Calculations with SevenNet-l3i5, performed in SevenNet 0.13.0, are used to determine the biaxial strain in the (001) plane at which the in-plane stress of Co3Ir (Cmmm) equals -15.444 GPa to within 1.000 GPa. Calculations are available only at the following settings: -3, -1.5, +1.5 and +3 %.

A first calculation is made at +3 % and returns 12.361 GPa. The result up to this point is too high. Given that more stretching needs more tensile stress, the setting -1.5 % is examined next. It gives -7.562 GPa.

A linear estimate from the two latest runs gives approximately -3.3 %. The nearest available setting is -3 %, where the result is -15.098 GPa. The result lies within the tolerance, so the search is concluded.